Using MACE 0.3.16 with MACE-MPA-0, runs at several settings were made to find the biaxial strain in the (0001) plane at which the density of Si3N4 (P31c) is 3.09 g/cm³, within 0.01 g/cm³. Only the settings -1, 0, +1 and +2 % were available for the runs.

A first run was made at 0 % and gave 3.13 g/cm³. It is known that stretching a crystal usually lowers its density. As the current value was too high, this pointed towards +1 %, and that run returned 3.08 g/cm³.

This is close enough to the target of 3.09 g/cm³, so the search ended after two runs. If one interpolates between the runs, the value of exactly 3.09 g/cm³ would lie at about +0.80 %.